Band gap across crystals that contain sulfur

Which of 12 crystals that contain sulfur gives a band gap of 4.745 eV? We accept results within 0.100 eV. Calculations use G0W0@PBE in ABINIT, one candidate at a time. Structure relaxation was done separately, with PBE. The table below gives the known mean atomic mass of each candidate.

| candidate | structure | mean atomic mass (u) |
|---|---|---|
| Li2H2SO | Pm | 10.66 |
| Cu4SO | P-43m | 50.37 |
| KTaSO2 | P4/mmm | 56.82 |
| ZnS | zinc blende | 48.72 |
| HgS | P3_221 | 116.33 |
| LaBiS3 | P3m1 | 88.81 |
| Cd2HgSeS2 | P3m1 | 94.75 |
| MgZnS2 | P-4m2 | 38.45 |
| CaHfSO2 | P4/mmm | 56.53 |
| SiS2 | I-42d | 30.74 |
| Y2SO2 | P-3m1 | 48.37 |
| TiPbSO2 | P4mm | 63.83 |

For crystals that contain sulfur, earlier results link mean atomic mass and band gap. As the mean atomic mass rises, the band gap usually falls. The choice follows that link. We start with ZnS. The result is 3.105 eV. Too low. We move to a lower mean atomic mass and try Li2H2SO (10.66 u). The result is 5.443 eV. A linear estimate from the last two points suggests a mean atomic mass near 22.02 u. The closest remaining crystal is SiS2, at 30.74 u. The result is 4.649 eV. This crystal meets the target of 4.745 eV within the tolerance. We stop here, after three runs.